**Search for a target effective hole mass among crystals of space group P3m1 that contain selenium**

We looked for an effective hole mass of 0.090 mₑ, within 0.009 mₑ, among 11 crystals of space group P3m1 that contain selenium. One candidate at a time was calculated with r2SCAN in GPAW 26.7.0. The table below lists the minimum direct gap of each candidate, taken from earlier calculations.

| candidate | minimum direct gap (eV) |
|---|---|
| MgZn7Se2S6 | 2.163 |
| Sn2PbTe2Se | 0.400 |
| Mg2Hg2SeS3 | 0.967 |
| Zn3HgSe4 | 0.724 |
| Zn8Se3S5 | 2.029 |
| Zn8TeSe3S4 | 0.766 |
| Mg5Hg3SeS7 | 1.019 |
| CaBeSeS | 2.267 |
| BeCd5Se3S3 | 1.210 |
| Cd5HgSe3S3 | 0.781 |
| Cd7HgSe8 | 0.672 |

For crystals of space group P3m1 that contain selenium, earlier results indicate that the effective hole mass is mostly larger where the minimum direct gap is larger. The choice of candidates follows this trend.

The first calculation, for Zn8TeSe3S4, gave 0.331 mₑ. With the result above the target, we turned to Sn2PbTe2Se, whose minimum direct gap of 0.400 eV is smaller. It yielded 0.089 mₑ. It is therefore the crystal that was looked for. The search required two runs.